Finding a wanted transverse speed of sound among crystals that contain silver

The aim is to find, among 13 crystals that contain silver, a crystal whose transverse speed of sound is 2.87 km/s within 0.07 km/s. We use MACE-MPA-0 in MACE and calculate one candidate at a time. Below, each candidate is shown with its mean atomic mass, which is known beforehand.

```
candidate	structure	mean atomic mass (u)
LiTa2AgO6	R32	57
AlInAg2Se4	Aem2	84
Na3AgGe2S6	P1	43
LiCuAg6O4	I222	65
Ag3I2Br	P-3m1	110
Zn2AgBO4	I-42m	39
Al2NiAg	R-3m	55
CoCuAgIr	P3m1	106
AgAu3Bi4O8	Imm2	104
Cu2AgAuSn2	P4/mmm	112
CoAg3	P-6m2	96
TlAg3Se2	C2/m	114
AgIrGe2	Pmn2_1	111
```

For crystals that contain silver, earlier results suggest that as the mean atomic mass rises, the transverse speed of sound tends to fall. That helps in choosing which candidate to try. First we calculate Cu2AgAuSn2 and obtain 1.33 km/s. We need a higher value, so we choose Na3AgGe2S6 with its lower mean atomic mass of 43 u. It gives 1.95 km/s. The result is below the target. Next is Zn2AgBO4, with a lower mean atomic mass of 39 u, which gives 2.88 km/s. This crystal meets the target of 2.87 km/s, so the search stops after three runs.